**Finding the biaxial strain in the (001) plane that gives a target volume per atom for Ge2Sn3C (I-4m2)**

Question: at what biaxial strain in the (001) plane does the volume per atom of Ge2Sn3C (I-4m2) reach 25.32 Å³, within 0.03 Å³? I answered this with PBE calculations in VASP 6.6.1. There are no runs outside 0, +0.75, +1.5 and +2.25 %, so intermediate settings cannot be checked.

Starting at +2.25 % gives 25.53 Å³. Current result: too high. Stretching a crystal usually gives it more volume, so the correction points one way, and +0.75 % is the next run. It gives 25.14 Å³. A straight line through the last two runs hits the target at about +1.44 %. The nearest available setting is +1.5 %, which gives 25.34 Å³. The target was 25.32 Å³, and this result is within the tolerance, which ends the search.